The goal is a formation energy of −3.044 eV/atom, within 0.100 eV/atom. We test 11 crystals of space group I4_1/amd one by one, using LDA in Quantum ESPRESSO. Known values of volume per atom from earlier calculations:

| candidate | volume per atom (Å³) |
|---|---|
| MgCuO2 | 9.078 |
| HfSiO4 | 10.502 |
| SiO2 | 8.431 |
| ZrSiO4 | 10.666 |
| ZrCO4 | 9.101 |
| TiO2 | 11.050 |
| NbBO4 | 8.611 |
| Ti2N | 12.048 |
| NbMo | 15.964 |
| ZrSiSe4 | 23.833 |
| HfCdN2 | 12.282 |

For crystals of space group I4_1/amd, volume per atom and formation energy mostly rise together in earlier results. A larger volume per atom therefore suggests a higher formation energy.

For NbMo, the first candidate, the formation energy is −0.087 eV/atom. Too high, so a crystal with a smaller volume per atom is tried: NbBO4, at 8.611 Å³, which gives −3.002 eV/atom. The result is close enough to −3.044 eV/atom, so this is the crystal looked for.